The product of resistivity and mean free path of elemental crystals and the search for a target value

The question was which of 9 elemental crystals would reach a product of resistivity and mean free path of 4.9 ×10⁻¹⁶ Ω m², to within 0.2 ×10⁻¹⁶ Ω m². To answer it, the product of resistivity and mean free path was calculated for one candidate after another with rVV10, using VASP. For each candidate, the volume per atom was known from earlier calculations. The values were as follows.

\begin{tabular}{lrr}
\hline
candidate & structure & volume per atom (Å³) \\
\hline
Tc & fcc & 14.88 \\
W & bcc & 16.53 \\
Na & bcc & 34.74 \\
Rh & fcc & 14.46 \\
Ir & fcc & 15.06 \\
Li & fcc & 19.61 \\
Au & fcc & 18.67 \\
Re & fcc & 15.42 \\
Fe & fcc & 10.73 \\
\hline
\end{tabular}

Among elemental crystals, a larger volume per atom had mostly come with a larger product of resistivity and mean free path in earlier results, so this trend was followed when picking candidates.

The first calculation was for Au, and the result was 8.9 ×10⁻¹⁶ Ω m². The value was too high. The next candidate therefore had a smaller volume per atom: Rh, with 14.46 Å³, which gave 3.3 ×10⁻¹⁶ Ω m². From a straight line through the last two results, the target corresponded to a volume per atom of about 15.66 Å³. Among the candidates left, Re was nearest at 15.42 Å³. Its result was 4.8 ×10⁻¹⁶ Ω m². This matched the target of 4.9 ×10⁻¹⁶ Ω m², and the search was stopped.